## The band gap of crystals that contain phosphorus: a screening study

This search looks among 16 crystals that contain phosphorus for a band gap of 1.074 eV within 0.040 eV. Candidates are taken one by one, and each is calculated with HSE06@PBE in GPAW 26.7.0. Before these calculations, all structures were relaxed with a different method, LDA. For all candidates, the mean atomic mass is known in advance:

```json
[
  {"candidate": "AlGa6InAs6P2 (Cm)", "mean atomic mass (u)": 67.0},
  {"candidate": "CsGe3P3 (Pmc2_1)", "mean atomic mass (u)": 63.4},
  {"candidate": "AlIn7As2P6 (Pm)", "mean atomic mass (u)": 72.9},
  {"candidate": "In2BAsP2 (Imm2)", "mean atomic mass (u)": 62.9},
  {"candidate": "Ga2AsP (F-43m)", "mean atomic mass (u)": 61.3},
  {"candidate": "AlP (wurtzite)", "mean atomic mass (u)": 29.0},
  {"candidate": "B2PN (Cm)", "mean atomic mass (u)": 16.7},
  {"candidate": "Al3AsP2 (Imm2)", "mean atomic mass (u)": 36.3},
  {"candidate": "Ga3AsP2 (I-4m2)", "mean atomic mass (u)": 57.7},
  {"candidate": "GaP (wurtzite)", "mean atomic mass (u)": 50.3},
  {"candidate": "GaIn2P3 (P3m1)", "mean atomic mass (u)": 65.4},
  {"candidate": "AlIn2AsP2 (Imm2)", "mean atomic mass (u)": 65.6},
  {"candidate": "GaInP2 (Pmn2_1)", "mean atomic mass (u)": 61.6},
  {"candidate": "K4CdP2 (R-3m)", "mean atomic mass (u)": 47.2},
  {"candidate": "Ga3As2P (P3m1)", "mean atomic mass (u)": 65.0},
  {"candidate": "In3AsP2 (Imm2)", "mean atomic mass (u)": 80.2}
]
```

For crystals that contain phosphorus, earlier results suggest that the band gap is mostly smaller where the mean atomic mass is higher. We use this as a guide.

First, AlIn2AsP2 is calculated, with a result of 1.938 eV. This is too high, so we move to a crystal with a higher mean atomic mass: In3AsP2, with 80.2 u. It gives 1.091 eV. This matches the target of 1.074 eV within the tolerance, so this crystal is the one we were looking for, found after two runs.